### Pressure as a means of setting the shortest interatomic distance of AlAs (zinc blende)

The aim here is to find the pressure for which AlAs (zinc blende) has a shortest interatomic distance of 2.496 Å, within 0.005 Å, using PBE calculations in the unnamed plane-wave code. Runs are limited to -2, -1, 0, 1.8, 3, 4.2, 7, 9, 15, 18, 30, 45, 50 and 100 GPa, and no intermediate settings are available.

The initial calculation at 4.2 GPa yields 2.435 Å. So far the value is too low. It is known that pressure usually brings the atoms closer together. The search therefore moves to 0 GPa, which gives 2.480 Å.

The change was in the right direction but too small, so we move further to -2 GPa and obtain 2.507 Å. Drawing a straight line through the two most recent points gives about -1.2 GPa for the target. The closest setting we can use is -1 GPa, and it yields 2.493 Å. The result is within the tolerance of the target value, so no further runs are needed.